We look for the biaxial strain in the (100) plane that brings the band gap of Li2SiO3 (Cmc2_1) to 5.471 eV, with a tolerance of 0.007 eV, using LDA calculations in VASP 6.6.1. The set of available settings is limited to -2.4, -1.6, -0.8 and 0 %.

We start at 0 %, which gives 5.380 eV. At the extreme setting the value is too low. With no setting further out to try, the search has to continue on the opposite side, and -0.8 % is the next candidate. Its result is 5.430 eV. A straight line through the last two runs reaches the target at about -1.46 %. The nearest available setting is -1.6 %, which gives 5.473 eV. This result is close enough to the target, so no further runs are needed.

Below is a summary of all the runs, kept in the order in which they were made.

| strain (%) | band gap (eV) |
|---|---|
| 0 | 5.380 |
| -0.8 | 5.430 |
| -1.6 | 5.473 |